**Search over pressure for a target mean nearest-neighbour distance of Ga2Cu2Se3S (C2)**

The question here is at which pressure the mean nearest-neighbour distance of Ga2Cu2Se3S (C2) comes within 0.0020 Å of 2.3146 Å. I answered it with r2SCAN+rVV10 calculations in the unnamed code. Calculations are possible at 0, 1, 2, 3 and 4 GPa only, and at no other setting.

At 0 GPa, the first run gives 2.3255 Å. The current value is too high. From physics, pressure usually brings the atoms closer together. The next setting is therefore 2 GPa, and there the value is 2.3056 Å.

A straight line through the two latest runs points to about 1.1 GPa. The nearest available setting is 1 GPa, where I obtained 2.3152 Å. I accepted this value, since it lies within the tolerance, and made no further runs.